Which of 11 crystals of two elements has a maximum zone-centre phonon frequency without LO shift of 632 cm⁻¹, within 20 cm⁻¹? To answer this, the maximum zone-centre phonon frequency without LO shift was calculated one candidate at a time using r2SCAN+D3(BJ) in the unnamed plane-wave code. For each candidate, the mean atomic mass is already known, as shown in the table below.

```
candidate,structure,mean atomic mass (u)
H11C19,P2_1/c,7.98
PS2,C2/m,31.70
In2Te3,R-3m,122.49
YBr,P-3m1,84.41
WSe2,Pmn2_1,113.93
GeC,P3m1,42.32
Sb2Se3,Pnma,96.09
In2Te3,Cmc2_1,122.49
SiS2,Ibam,30.74
AsS2,C2/m,46.35
ZrSe2,R3m,83.06
```

The choice of candidates was guided by earlier results for crystals of two elements, which show that those with a higher mean atomic mass mostly have a lower maximum zone-centre phonon frequency without LO shift.

The first calculation was done for In2Te3 (Cmc2_1), and the result is 191 cm⁻¹.

Because the last result is too low, WSe2 was taken next, as its mean atomic mass of 113.93 u is lower, and the calculation gives 302 cm⁻¹.

According to a straight line through the last two results, a mean atomic mass of about 88.48 u should meet the target. The closest of the remaining crystals is YBr, with 84.41 u, which gives 227 cm⁻¹.

The value for YBr moved away from the target instead of toward it, so the mean atomic mass is not the whole story, and further candidates were tried. Since the result is too low, I chose a crystal with a lower mean atomic mass next, namely AsS2 (46.35 u), and it gives 489 cm⁻¹.

The last two results give a straight line that reaches the target at a mean atomic mass of roughly 25.58 u, and SiS2, whose mean atomic mass of 30.74 u is nearest among those left, gives 626 cm⁻¹.

As this falls within the allowed deviation from 632 cm⁻¹, this crystal is the one that was sought, and the search stopped here.